Out of 8 crystals that contain titanium, I want one whose maximum zone-centre phonon frequency without LO shift comes to 324.9 cm⁻¹ within 20.0 cm⁻¹. The calculations use LDA in VASP 6.6.1, and I do them for one candidate at a time. I collected the volume per atom of the candidates from earlier calculations in the following table.

```json
[
  {"candidate": "Ca2TiSnO6", "structure": "I4/m", "volume per atom (Å³)": 11.49},
  {"candidate": "HfTi2Fe", "structure": "P4/mmm", "volume per atom (Å³)": 14.99},
  {"candidate": "BaSrTiSnO6", "structure": "Pmm2", "volume per atom (Å³)": 12.74},
  {"candidate": "TiN", "structure": "rock salt", "volume per atom (Å³)": 9.11},
  {"candidate": "Sr2TiSnO6", "structure": "I4/m", "volume per atom (Å³)": 12.19},
  {"candidate": "LiLaTi4Pb2O12", "structure": "I4/mmm", "volume per atom (Å³)": 11.48},
  {"candidate": "Sr3ZrTi2O9", "structure": "Cmmm", "volume per atom (Å³)": 12.29},
  {"candidate": "TiZn6W", "structure": "P4/mmm", "volume per atom (Å³)": 13.56}
]
```

Earlier results for crystals that contain titanium show that those with a larger volume per atom mostly have a lower maximum zone-centre phonon frequency without LO shift. This relation guides the choice among the candidates.

The first candidate is HfTi2Fe, with a maximum zone-centre phonon frequency without LO shift of 287.3 cm⁻¹.

Since the result is below the target, I picked a crystal with a smaller volume per atom: TiZn6W, at 13.56 Å³. It gives 292.2 cm⁻¹.

Below the target, so next comes BaSrTiSnO6, whose volume per atom is smaller at 12.74 Å³. It gives 786.7 cm⁻¹.

I am closing this search without a match after three runs. To reach 324.9 cm⁻¹, the results and the search rule put the required volume per atom between 12.74 Å³ and 13.56 Å³, and I have no untried candidate in that interval. The nearest result came from TiZn6W, with 292.2 cm⁻¹.